Using Quantum ESPRESSO with LDA, I looked for the shear strain between [100] and [001] at which the mean nearest-neighbour distance of SiO2 (rutile) came to 1.7435 Å, allowing a deviation of 0.0009 Å. The set of settings open to calculation was 0, +1.2, +2.4 and +3.6 %, and nothing else.

The starting point was 0 %, and the run there gave 1.7551 Å. The result from the first run, made at an end setting, was too high. Because no setting existed past that end, the search could only continue in one direction, and +1.2 % gave 1.7492 Å. A linear estimate from the previous two points gave about +2.4 %. I ran the nearest available setting, +2.4 %, which gave 1.7433 Å. The result was within the tolerance, which ended the search after three runs.